Task: among 12 crystals of three elements, find one with a minimum direct gap of 1.37 eV (tolerance 0.06 eV). Method: mBJ, in VASP, one candidate per run. Before these calculations, the structures had been relaxed with PBEsol. The mean atomic mass of each candidate is already known:

```
candidate,structure,mean atomic mass (u)
Ca6ZrO8,Fm-3m,30.6
VInO4,I4_1/a,38.3
SiGe5N8,Pm,35.9
Zn4TeSe3,Cm,78.3
Sc2InN3,P3m1,41.1
NaInSe2,R-3m,73.9
MgZnO2,Pm,30.4
Sr2AsI,R-3m,94.3
CdPO3,R3,38.3
Pb2TeSe,P3m1,155.2
GeSiC2,P-4m2,31.2
MgZn2O3,P6_3mc,33.8
```

Trend for crystals of three elements from earlier results: higher mean atomic mass, mostly smaller minimum direct gap. The candidates are chosen accordingly. The first candidate is Sc2InN3. Its minimum direct gap: 2.77 eV. Too high. Next candidate, higher in mean atomic mass: Sr2AsI (94.3 u), with 2.15 eV. Since the last result is too high, the next candidate has a higher mean atomic mass: Pb2TeSe, at 155.2 u, giving 1.34 eV. The target is 1.37 eV, and this crystal meets it. Total: three runs.